## Which of the crystals of space group I-4 has the Young's modulus we are after?

Here we search for a Young's modulus of 65 GPa, within 2 GPa, among 10 crystals of space group I-4. Candidates are calculated one at a time with PET-OMat-S in UPET 0.3.1.

Earlier calculations give the mean nearest-neighbour distance of each candidate, listed in the table below.

| candidate | mean nearest-neighbour distance (Å) |
|---|---|
| Cu2HgSiSe4 | 2.412 |
| HfSi5N8 | 1.766 |
| LiIn2AgTe4 | 2.800 |
| CuAgHgSiTe4 | 2.647 |
| LiPbBO4 | 1.646 |
| VZnCu2S4 | 2.276 |
| LiIn2AgSe4 | 2.607 |
| ZnCu2GeSe4 | 2.432 |
| Mg4HgTe5 | 2.825 |
| LiIn2AgS4 | 2.487 |

For crystals of space group I-4, a larger mean nearest-neighbour distance mostly goes with a lower Young's modulus, according to earlier results. This helps us decide which candidate to try.

1. The first candidate is Mg4HgTe5, and its Young's modulus comes out as 28 GPa.
2. We need a higher result, which points to a smaller mean nearest-neighbour distance. LiIn2AgS4, with 2.487 Å, gives 45 GPa.
3. The result is below the target. We therefore pick a crystal with a smaller mean nearest-neighbour distance, VZnCu2S4 (2.276 Å), and get 64 GPa.

This lies within the tolerance of the target, so we have found our crystal.